Biaxial strain in the (0001) plane as a means of setting the density of LaAlO3 (R-3c)

Using Quantum ESPRESSO 7.5 with PBEsol, we determine the biaxial strain in the (0001) plane at which the density of LaAlO3 (R-3c) comes to 7.035 g/cm³, allowing a tolerance of 0.020 g/cm³. Runs are limited to -4.5, -3, -1.5 and 0 %, and no intermediate settings are available.

The first run, at 0 %, gives 6.560 g/cm³. So far the value is too low. It is known that stretching a crystal usually lowers its density. The search therefore moves to -3 %, which gives 6.867 g/cm³. Drawing a straight line through the two most recent points gives about -4.6 % for the target. The closest setting we can use is -4.5 %, and it yields 7.025 g/cm³. The target value is thus reached within the tolerance, and the search ends at this point.